The question is which of 11 crystals that contain aluminium has a band gap of 2.56 eV, within 0.10 eV. The band gap is calculated with LDA in ABINIT, one candidate at a time.

The candidates are listed below together with their known mean atomic masses.

```
candidate          mean atomic mass (u)
AlIn2Sb3 (P3m1)                  103.65
AlInP2 (P-4m2)                    50.94
ScAlB2N4 (P3m1)                   18.70
Al2CdS4 (I-4)                     42.09
NbAl (Cmmm)                       59.94
TiAlPd2 (Heusler)                 71.92
AlInP2 (P3m1)                     50.94
Ga3AlN4 (P-43m)                   36.52
Al2Mo (P4/mmm)                    49.97
LiAl2Pt (Heusler)                 64.00
ScAlGaN3 (P3m1)                   30.61
```

The choice was guided by earlier results for crystals that contain aluminium, in which a higher mean atomic mass usually accompanied a smaller band gap. A calculation for AlIn2Sb3, the first candidate, yields 0.23 eV. Since the value falls short of the target, the next candidate is AlInP2 (P-4m2), whose mean atomic mass is lower at 50.94 u. Its result is 1.45 eV. The value being too low, the search turns to Ga3AlN4, which has a lower mean atomic mass (36.52 u). Its calculated value is 2.61 eV. This crystal is therefore the one that was sought, and the search ended there.